Finding the shear strain between [010] and [100] that gives Sn5Se7S3 (Cm) a target band gap

For Sn5Se7S3 (Cm), the shear strain between [010] and [100] giving a band gap of 1.01 eV within 0.02 eV is sought through HSE06@PBE calculations in GPAW. All structures had previously been relaxed at the PBE+D3(BJ) level. We considered exclusively the values 0, +2.25, +4.5 and +6.75 %.

We start at 0 % and obtain 1.24 eV.
Here the first setting, taken from one end of the range, gave too high a result. Consequently, the search moves to +4.5 %, which gives 1.06 eV.
Following a straight line through the latest pair of runs points to roughly +5.8 %. The calculation at +6.75 % returns 0.94 eV.
Since neither +4.5 % nor +6.75 % gives a result within the tolerance, no setting is found, even though these neighbours bracket the target of 1.01 eV. The closest is +4.5 %, at 1.06 eV. By linear interpolation, the target corresponds to about +5.4 %.